Here we search among crystals. There are 14 crystals of space group R3 to choose from. We want an elastic constant C12 of 43.14 GPa (within 5.00 GPa). Each calculation uses UPET with PET-MAD-S 1.6 and covers one candidate. We already know the volume per atom of every candidate from earlier calculations. Here they are.

<table>
<tr><th>candidate</th><th>volume per atom (Å³)</th></tr>
<tr><td>Ga3Pd4Si</td><td>14.505</td></tr>
<tr><td>GePb6C5</td><td>20.889</td></tr>
<tr><td>Mg3Zn3Se2S4</td><td>22.243</td></tr>
<tr><td>GaIn2BiO6</td><td>12.531</td></tr>
<tr><td>Mg2VBO6</td><td>9.501</td></tr>
<tr><td>K6NbAsSe8</td><td>32.142</td></tr>
<tr><td>Na2VBiO6</td><td>12.697</td></tr>
<tr><td>Ru4Si3Ge</td><td>13.417</td></tr>
<tr><td>LuAl2GaS6</td><td>19.076</td></tr>
<tr><td>Li3SI</td><td>21.235</td></tr>
<tr><td>Al3Pd4Pb</td><td>15.951</td></tr>
<tr><td>Li2ZrWO6</td><td>10.667</td></tr>
<tr><td>HfCd2GeO6</td><td>12.158</td></tr>
<tr><td>CuPdSn2</td><td>19.528</td></tr>
</table>

For crystals of space group R3, past results show a trend. When the volume per atom is larger, the elastic constant C12 is mostly lower. We let this guide the search.

The first candidate is CuPdSn2. Its elastic constant C12 comes out at 93.20 GPa. Too high, so the next pick has a larger volume per atom. That is Mg3Zn3Se2S4, at 22.243 Å³, and it comes out at 47.02 GPa. This crystal is the one we were looking for.